Here we want to know what pressure brings the lattice parameter b of GaB7N8 (Imm2) to 25.8921 Å, within a tolerance of 0.0600 Å. Each step is a calculation with PET-OMAD-S+D3(BJ) using UPET. Before you choose, check which settings are available. The calculations exist only for 0, 0.5, 1 and 1.5 GPa.

At 0 GPa, the first run comes out at 26.6594 Å. So far the value is too high. Since pressure usually shortens the lattice parameters, the next setting should lie on the side this points to, so we try 1 GPa. It gives 25.8934 Å. That is within the tolerance of the target, so the search is finished.